Using r2SCAN in GPAW, we went through 8 crystals that contain calcium one candidate at a time, looking for one with a band gap of 4.8 eV, within 0.2 eV. The geometries used throughout were relaxed beforehand with PBEsol, a different method from the one used for the properties. The mean atomic mass of each candidate is already available, as the following table shows.

| candidate | structure | mean atomic mass (u) |
|---|---|---|
| Ca3P2O8 | R-3m | 23.9 |
| BaCaZrTiO6 | F-43m | 41.2 |
| Ca2Mg2ScHfGe4 | Amm2 | 64.3 |
| CaPd | CsCl type | 73.2 |
| Ca3As2O8 | R-3m | 30.6 |
| SrCaMg4 | P6_3mc | 37.5 |
| Ca2Si | antifluorite | 36.1 |
| Ca3Ag | Cu3Au type | 57.0 |

In earlier results for crystals that contain calcium, candidates with a higher mean atomic mass mostly had a smaller band gap, so we let the mean atomic mass steer the search.

1. The first candidate is SrCaMg4, with a band gap of 0.0 eV.
2. This is too low, so we turn to a crystal with a lower mean atomic mass: Ca3P2O8, whose mean atomic mass is 23.9 u. It gives 6.3 eV.
3. Following a straight line through the previous two results, the target lies at a mean atomic mass of about 27.1 u. We therefore take Ca3As2O8, whose mean atomic mass of 30.6 u is closest among the rest, and obtain 4.8 eV.

This is close enough to 4.8 eV to satisfy the tolerance, and we take this crystal as the result.